Here is how I searched 8 crystals of space group Pn-3m for an elastic constant C12 of 84 GPa, within 2 GPa. The runs used LDA in VASP, one candidate at a time.

Below is what earlier calculations give for the volume per atom of each candidate.

| candidate | volume per atom (Å³) |
|---|---|
| Cu2S | 18.74 |
| Ag2O | 16.64 |
| Ag2Se | 28.02 |
| Na2O | 19.77 |
| In2O | 20.50 |
| Cu2Se | 22.00 |
| Ag2S | 24.29 |
| Cu2O | 12.19 |

For crystals of space group Pn-3m, earlier results show a clear trend. A larger volume per atom usually means a lower elastic constant C12. So I picked candidates with that in mind.

The first run was for Cu2Se. It gave an elastic constant C12 of 67 GPa.

The result was below the target. So I went to a smaller volume per atom and chose Cu2S (18.74 Å³). That gave 83 GPa.

This one fits, so I stopped here.